Which of 14 crystals of space group P4/mmm has a Debye temperature of 394.54 K, within 20.00 K? The Debye temperature is calculated for one candidate at a time, with r2SCAN in VASP. The volume per atom of every candidate is known from earlier calculations. We list them below.

| candidate | volume per atom (Å³) |
|---|---|
| K2NiCl4 | 28.36 |
| CaSnPb2 | 28.84 |
| K2PdCl4 | 29.11 |
| SrMgO2 | 14.01 |
| HfSF2 | 20.34 |
| K2PtCl4 | 29.01 |
| ZrTiCN | 11.39 |
| SrCuO2 | 13.24 |
| Sr2InSbO6 | 13.73 |
| Th2AsP | 23.45 |
| Sn2TeS | 28.77 |
| WTeO6 | 13.49 |
| Mg3BN3 | 10.61 |
| Al4GaIr5 | 13.52 |

Earlier results for crystals of space group P4/mmm show a trend. Those with a larger volume per atom mostly have a lower Debye temperature. We use this to guide the choice.

The first candidate is SrMgO2. Its Debye temperature comes out at 579.00 K. This is too high, so the next candidate has a larger volume per atom: HfSF2, with 20.34 Å³. It gives 383.20 K. The result is close enough to the target of 394.54 K. This crystal is the answer, found after two runs.